For GaInS2 (single layer), we look for the biaxial strain in its plane giving a band gap of 1.86 eV, accepting results within 0.02 eV. The calculations use optB86b-vdW in VASP. The workflow supports runs at the following settings only: -1, -0.5, 0, +0.5 and +1 %.

We start at 0 %, which gives 1.96 eV.

This is too high, and one run does not show which way to go, so a second run is made at +0.5 %. It gives 1.87 eV.

That is within the tolerance of the target value, and no further runs are needed.